For Ba2TiSnO6 (P4/mmm), the biaxial strain in the (001) plane was sought at which the minimum direct gap equals 4.3 eV, within 0.1 eV. The answer was obtained from GLLB-SC calculations in GPAW 26.7.0. The calculations were done on structures that had previously been relaxed with PBE. No runs can be made at settings other than 0, +1.5, +3 and +4.5 %.

The search was started at 0 %, where 4.5 eV was obtained. Since the first run already used an extreme setting and its value came out too high, the search could only continue in one direction. The next run was made at +3 %, which gave 4.0 eV.

A linear estimate from the last two runs puts the target at about +1.2 %, so the nearest setting available, +1.5 %, was used next. It gave 4.3 eV. This agrees with the target of 4.3 eV within the tolerance. In total, three runs were made.